**Tuning the mean nearest-neighbour distance of LiNbO3 (R3c) through the biaxial strain in the (0001) plane**

The task is to determine the biaxial strain in the (0001) plane that brings the mean nearest-neighbour distance of LiNbO3 (R3c) to 1.946 Å ± 0.001 Å, by calculations with PBE in SIESTA. Calculations are available only at -1.5, -0.75, 0, +0.75 and +1.5 %.

The first run, at +0.75 %, gives 1.940 Å.
So far the result is too low. It is known that stretching a crystal usually moves its atoms apart. The search therefore moves to +1.5 %, which gives 1.946 Å.
With the target at 1.946 Å, the result falls within the tolerance. The search therefore stops.